The target is a band gap of 1.291 eV for InP (zinc blende), within 0.030 eV. To find the thickness of a film with (110) faces that gives it, runs with PBE in SIESTA were made. Before these calculations, all structures had been relaxed with PBEsol. At present, runs can be set up at 4.2, 8.3, 12.5 and 16.6 Å only.

The first run, at 4.2 Å, gives 1.833 eV. A value that is too high, from a first run at an extreme setting, leaves settings on one side only. Next in line was 12.5 Å, which gave 1.276 eV. That is close enough to 1.291 eV, so the search stops after two runs.